# Finding a crystal with a set band gap among crystals that contain sulfur

Of 8 crystals that contain sulfur, we looked for one with a band gap of 1.203 eV to within 0.050 eV, calculating the band gap with MS2 in GPAW for one candidate at a time. Structural relaxation had been done separately, with PBE.

Each candidate's mean atomic mass, known beforehand, is listed here.

| candidate | mean atomic mass (u) |
|---|---|
| CuInS2 (R3m) | 60.62 |
| CaTiSO2 (P4/mmm) | 30.40 |
| Mo6PbS8 (R-3) | 69.29 |
| ZnCd3S4 (P3m1) | 66.36 |
| Cd2SeS (P3m1) | 83.96 |
| LaS (rock salt) | 85.48 |
| Na2Sb2TeS3 (Cm) | 64.16 |
| CdPbS2 (P4/mmm) | 95.93 |

We relied on a trend seen earlier for crystals that contain sulfur, where those with a higher mean atomic mass mostly had a smaller band gap.

The band gap of LaS, the first candidate, was 0.000 eV. Too low: the next choice was CuInS2, whose mean atomic mass was lower at 60.62 u. The result was 0.179 eV. Since the result was too low, we chose CaTiSO2, with a lower mean atomic mass of 30.40 u. It gave 1.213 eV. This was the crystal the search had been looking for, found after three runs.